The share of Ca replaced by Mg at which CaCN2 (R-3m) reaches a chosen volume per atom

For CaCN2 (R-3m), the volume per atom is to be brought to 10.8 Å³, within 0.2 Å³, by choosing the share of Ca replaced by Mg. Calculations with LDA in GPAW 26.7.0 at different settings settle the question. Calculations are available only at 0, 33.3, 66.7 and 100 %, so the answer has to be chosen from among these settings.

The search opens with a run at 0 %, which gives 13.7 Å³. We started at one end of the available settings, and the value there is too high. Only the settings on the opposite side can help, so the next run uses 33.3 % and yields 12.5 Å³. A linear estimate based on the last two runs gives about 80 %. The nearest possible setting, 66.7 %, yields 11.4 Å³. Taking the last two runs as points on a straight line puts the target at roughly 85 %. Running at 100 %, as near to that as the settings allow, gives 10.4 Å³. No available setting meets the tolerance. The settings 66.7 % and 100 % are neighbours and their results bracket 10.8 Å³, but both miss it by too much. The best we can offer is 100 %, which gives 10.4 Å³, while linear interpolation between the two places the target at roughly 87 %.